### Finding the pressure that gives SrCaTi2O6 (I-42m) a target mean nearest-neighbour distance

Which pressure brings the mean nearest-neighbour distance of SrCaTi2O6 (I-42m) to 2.0368 Å, within 0.0010 Å? The answer is sought with PET-MAD-S 1.6+D3(BJ) in UPET. Calculations are available only at the following settings: 0, 2, 4 and 6 GPa.

At 4 GPa, the result is 2.0430 Å. The value so far is too high. Since pressure usually brings the atoms closer together, the next run moves to 6 GPa, which gives 2.0362 Å. With this value inside the tolerance, no further runs are needed.